**Li2O (antifluorite): share of O replaced by Te for a specified density**

For Li2O (antifluorite), the share of O replaced by Te giving a density of 3.40 g/cm³, within 0.01 g/cm³, is located through PET-MAD-S 1.6 calculations in UPET. Calculations can be set up at 0, 25, 75 and 100 % and at no other settings.

Run 1 is at 25 %: 2.78 g/cm³.

The first value was too low. A run at 100 %, made to find the direction, gives 3.43 g/cm³.

The target lies between the results at 25 % and 100 %. The next run, at 75 %, gives 3.40 g/cm³.

That meets the target within the tolerance. The search stops here after three runs.